Problem: 12 crystals that contain indium are candidates for a Young's modulus of 56.8 GPa, within 5.0 GPa. We calculate them one by one with PBE in VASP. From earlier calculations, the candidates have the following values of mean nearest-neighbour distance.

```
candidate    structure  mean nearest-neighbour distance (Å)
InAlN2          Pmn2_1                                1.962
In4PN3           P-43m                                2.263
Sc2GaInO6        P-3m1                                2.086
InAlSb2            R3m                                2.740
Ga2InP3           Imm2                                2.412
AlIn5P6           P3m1                                2.524
Ga2InBSb4         P3m1                                2.574
In3As2P          I-4m2                                2.637
AlInSbP           Pmm2                                2.550
CaLiInF6         P-31c                                2.105
AlInB2N4            Pm                                1.623
InPt2      cubic Laves                                2.854
```

Earlier results for crystals that contain indium show mean nearest-neighbour distance and Young's modulus mostly moving in opposite directions: a larger mean nearest-neighbour distance, a lower Young's modulus. The next candidate is chosen accordingly.

The search begins with Sc2GaInO6, giving 112.9 GPa. Too high, so the next pick has a larger mean nearest-neighbour distance: AlIn5P6, 2.524 Å, giving 85.0 GPa. To bring the value down, we choose a larger mean nearest-neighbour distance. InAlSb2 has 2.740 Å and gives 59.4 GPa. Its value matches 56.8 GPa within the tolerance, so this is the crystal looked for.